The aim is to find which of 13 crystals that contain niobium has a formation energy of -1.120 eV/atom, to within 0.080 eV/atom. The formation energy is calculated for one candidate at a time with PBEsol in VASP 6.6.1. The volume per atom of each candidate is known from earlier calculations and is listed below.

```
candidate,volume per atom (Å³)
TiNbAl6 (P4/mmm),15.6
NbO2 (I4_1/a),11.5
TiNb6N7 (R-3m),10.3
Ta2NbN3 (P-6),11.2
TiNbAsC (R3m),13.6
NbSiP (P4/nmm),14.8
TaNb5N6 (Pmm2),10.6
Nb2Se3 (P2_1/m),19.5
Nb2W (Fmmm),16.8
AgNbO3 (P4/mbm),11.9
Ta4Nb2N3 (Cm),13.1
TaNbCN (P-6m2),11.0
Nb2VMoO8 (Pm),11.0
```

Earlier results for crystals that contain niobium show that those with a larger volume per atom mostly have a higher formation energy, and this guides the choice of candidates. Nb2W is taken first, and its formation energy is -0.031 eV/atom. The result lies above the target. The next choice, Ta4Nb2N3, has a smaller volume per atom of 13.1 Å³ and gives -1.083 eV/atom. That matches the target of -1.120 eV/atom to within tolerance, so this crystal is the one sought, found after two runs.